# A crystal with a target density from a set of crystals of the CsCl type

Which of 9 crystals of the CsCl type has a density of 8.50 g/cm³ within 0.30 g/cm³ is determined by EAM calculations in LAMMPS, one candidate at a time.

For all candidates, the mean atomic mass is known beforehand:

```
candidate  mean atomic mass (u)
ZrPd                       98.8
AuMo                      146.5
NiCu                       61.1
TaAg                      144.4
ZrNi                       75.0
TaAu                      189.0
AgMo                      101.9
ZrPt                      143.2
AlAg                       67.4
```

The choice is guided by earlier results for crystals of the CsCl type: where the mean atomic mass is higher, the density is mostly higher as well.

1. We start with AlAg, which gives 6.26 g/cm³.
2. To raise the result, ZrPd is chosen for its higher mean atomic mass of 98.8 u. It gives 8.38 g/cm³.

This crystal satisfies the target within tolerance and is the one sought.